At which strain along [010] under uniaxial stress does Ga3As2P (Cm) have a transverse strain of -0.21 %? We accept a deviation of 0.04 %. The calculations use PBE in the unnamed plane-wave code. You can run the calculation at -2, -1, +1 and +2 %, but at no other setting.

We start at +2 %. The result is -0.43 %. With -1 % we get 0.21 %. We chose this setting because the last value was too low and a crystal that is stretched in one direction usually shrinks across it.

From the last two runs, a straight line points to about +1.0 %. We use +1 %, the nearest available setting. The result is -0.21 %. The run at +1 % gives -0.21 %. This is within the tolerance, so the search ends after three runs.